Dependence of the uniaxial stress of CdS (wurtzite) on strain along [0001] under uniaxial stress

A series of PET-OMat-S calculations with UPET 0.3.1 was used to identify the strain along [0001] under uniaxial stress at which the uniaxial stress of CdS (wurtzite) comes to −1.3 GPa, within 0.1 GPa. Calculations are available only at the following settings: -2, -1, +1 and +2 %.

An initial calculation at +1 % yields 0.6 GPa.

It is known that more stretching needs more tensile stress. As the value so far was too high, the search moved to −1 %, where the result was −0.6 GPa.

The straight line through the last two points meets the target at roughly −2.2 %. We therefore ran −2 %, the nearest available setting, and obtained −1.2 GPa.

This agrees with the target of −1.3 GPa within the tolerance, and the search ends after three runs.

For reference, all calculations are collected below in the sequence in which they were carried out.

\begin{tabular}{lr}
\hline
strain (\%) & uniaxial stress (GPa) \\
\hline
1 & 0.6 \\
-1 & -0.6 \\
-2 & -1.2 \\
\hline
\end{tabular}